We want to find the strain along [001] under uniaxial stress at which the band gap of SiGeSn2O8 (Cmm2) reaches 1.877 eV, within 0.020 eV. To answer this, we run calculations with PBEsol in GPAW 26.7.0. Only the settings -4.5, -3, -1.5 and 0 % are open to us for calculations.

At -1.5 %, our first run yields 1.614 eV. The result falls short of the target. To find the direction, we need a second run, and at -3 % it gives 1.745 eV.

The last two runs suggest, by a straight line, that the target lies at about -4.5 %. We therefore run at -4.5 %, the closest available choice, and get 1.873 eV. Since the value is within the tolerance, the search ends.